# Screening films with (001) faces for a target ionisation energy

Among 9 films with (001) faces, we look for an ionisation energy of 6.481 eV, allowing 0.080 eV. Candidates are calculated one after another with PBE in VASP 6.6.1. We start from the mean nearest-neighbour distance of the candidates, as found in earlier calculations.

\begin{tabular}{lrrr}
\hline
candidate & crystal structure & film & mean nearest-neighbour distance (Å) \\
\hline
PbS(001) & rock salt & 6.0 Å & 2.692 \\
ScTaO4(001) & P2/c & 5.1 Å & 1.908 \\
MgCdS2(001) & – & 10 Å, Cd at the surface & 2.616 \\
RhO2(001) & rutile & 6.2 Å & 1.897 \\
Y2ZrCdO6(001) & P2\_1/c & 5.8 Å & 2.070 \\
SiO2(001) & P4\_32\_12 & 8.8 Å & 1.596 \\
PbCO3(001) & Pnma & 12.8 Å & 1.550 \\
Al4GeO8(001) & C2/m & 22.8 Å & 1.805 \\
KSbSe2(001) & P2/c & 6.3 Å & 2.756 \\
\hline
\end{tabular}

Among films with (001) faces, a larger mean nearest-neighbour distance has mostly gone with a lower ionisation energy in earlier results. We use this to pick candidates.

Starting with SiO2(001), we obtain an ionisation energy of 8.090 eV. To bring the value down, the search moves to a larger mean nearest-neighbour distance and takes Y2ZrCdO6(001) (2.070 Å), which gives 5.926 eV. A linear estimate from the last two points suggests a mean nearest-neighbour distance near 1.948 Å. Of those left, ScTaO4(001), at 1.908 Å, comes closest and yields 6.818 eV. We stop the search after three runs. Our results indicate a mean nearest-neighbour distance in the range from 1.908 Å to 2.070 Å for the wanted crystal, aiming at 6.481 eV. None of the candidates not yet tried falls within this window. ScTaO4(001)'s result, 6.818 eV, came closest.